# Finding the pressure that gives FeSb2S4 (Pnma) its target mean nearest-neighbour distance

The question for FeSb2S4 (Pnma) is at which pressure its mean nearest-neighbour distance reaches 2.353 Å, within 0.002 Å. We are answering it with r2SCAN calculations in VASP. The available settings are 0, 2, 4 and 8 GPa, and nothing in between can be run.

First up is the run at 0 GPa, which gives 2.365 Å. Our current value is too high, and pressure usually brings the atoms closer together. That tells us which side to search, so the next setting was 4 GPa, giving 2.343 Å.

A linear estimate from the last two runs points to about 2.2 GPa. The nearest available setting is 2 GPa, and it gives 2.353 Å. This is close enough to the target of 2.353 Å, and we stop after three runs.